A search was undertaken among 12 crystals that contain tin for a mean nearest-neighbour distance of 2.4382 Å, within 0.0200 Å. Candidates are treated individually, with PBEsol+D3(BJ) in SIESTA 5.4.2. The search can draw on the mean atomic mass, which is known for each candidate and listed below.

```
candidate          mean atomic mass (u)
Sn3N4 (P6_3/m)                    58.88
SnS2 (I-42d)                      60.94
SnO2 (rutile)                     50.24
CsLiSnN2 (P-4m2)                  57.31
GeSnO4 (I4_1md)                   42.56
ZnSnO3 (R32)                      46.42
ZnSnO2 (P2_1/m)                   54.02
Si2GeSnO8 (Pm)                    31.29
CdCu2SnS4 (I-42m)                 60.81
Si3SnC4 (P-43m)                   31.38
MgSnO3 (R32)                      38.20
SiSnC2 (P-4m2)                    42.70
```

Within crystals that contain tin, earlier results suggest that the mean nearest-neighbour distance is mostly larger where the mean atomic mass is higher. The candidates are chosen with this in mind. The first candidate is Sn3N4, whose mean nearest-neighbour distance comes out as 2.0392 Å. Since the value falls short of the target, the next candidate was chosen with a higher mean atomic mass. This is SnS2, at 60.94 u, and the result was 2.4297 Å. This crystal is therefore the one sought, and the search is concluded after two runs.